The search covers 15 crystals that contain nickel. The goal is a longitudinal speed of sound of 5.037 km/s within 0.060 km/s, calculated for each candidate in turn with EAM in LAMMPS 22 Jul 2025. We start from known values. The next table gives the volume per atom of each candidate from earlier work.

```
candidate   structure  volume per atom (Å³)
Fe3CoNi8         Pmmm                 11.12
Co2NiPd2          R3m                 12.82
Ni3Cu      Cu3Au type                 11.12
NiCu2Pt          R-3m                 12.10
FeNiPt2        P4/mmm                 12.73
FeCoNi           Amm2                 11.19
FeNi6Pt          Cmcm                 11.13
AlNi        CsCl type                 11.36
CoNiPt2          P3m1                 12.96
Co4Ni5Cu3        Pmm2                 11.19
AlNiWMo         F-43m                 15.45
Ni3PdPt4         P4mm                 13.28
Co2Ni3Cu3        P4mm                 11.32
Co4Ni3Cu5        Pmm2                 11.43
CoNi2       CdI2 type                 11.09
```

For crystals that contain nickel, previous calculations show that volume per atom and longitudinal speed of sound mostly move in opposite directions. A larger volume per atom thus points to a lower longitudinal speed of sound, and we choose accordingly.

First you compute Fe3CoNi8 and get 5.369 km/s. Since the value exceeds the target, Co4Ni3Cu5 comes next, with a larger volume per atom of 11.43 Å³. It gives 5.089 km/s. The value is close enough to 5.037 km/s, so this crystal is the answer.